For Ba2YCu3O8 (P4/mmm), the task is to find the biaxial strain in the (001) plane at which the volume per atom comes to 12.27 Å³, give or take 0.02 Å³. The runs were done with PBEsol in VASP. Since the calculations can only be done at -1, 0, +1 and +2 %, the question really comes down to which of these settings gets closest.

The first run, at 0 %, gives 12.11 Å³.

The current result is too low, and stretching a crystal usually gives it more volume. Putting those two together, the next setting to try was +1 %. It gave 12.26 Å³. Since this is within the tolerance, the search is finished, with two runs in total.